### Search for a given mean nearest-neighbour distance among crystals of space group P6_3/mmc

The target is a mean nearest-neighbour distance of 2.1565 Å, within 0.0300 Å, among 11 crystals of space group P6_3/mmc. Each candidate is calculated in turn with SevenNet-l3i5, using SevenNet. The table lists the candidates with their known mean atomic masses.

```
candidate,mean atomic mass (u)
AlAu2,140.31
GaCuSe2,72.80
NiPdGe,79.25
ZnSn3,105.38
MgTiN2,25.05
Cu3Sn,77.34
Zn4GaInO7,42.93
CsMgCl3,52.71
BaMnO3,48.05
BaNbO3,55.65
SrMnO3,38.11
```

For crystals of space group P6_3/mmc, earlier results show that the mean nearest-neighbour distance is mostly larger where the mean atomic mass is higher. This rule guides which candidate comes next.

For NiPdGe, the first candidate, the calculation gives 2.4984 Å.

Too high a value calls for a lower mean atomic mass. The candidate BaMnO3, with 48.05 u, is calculated next and gives 2.1383 Å.

The search ends here, since this crystal meets the target of 2.1565 Å.